For Ti2CoCu (P4/mmm), we look for the strain along [100] under uniaxial stress that gives a transverse strain of 0.380 % within 0.080 %. The transverse strain is calculated with PBEsol, using GPAW. Runs can be done at -2, -1, +1 and +2 %, and at no other setting.

Run 1 is at +1 % and gives −0.377 %.

The next run uses −1 % and gives 0.387 %. This choice follows from two facts: the value so far is too low, and a crystal that is stretched in one direction usually shrinks across it.

The value is close enough to the target of 0.380 %, so no further run is needed.

An interpolation between the runs places exactly 0.380 % at about −0.98 %.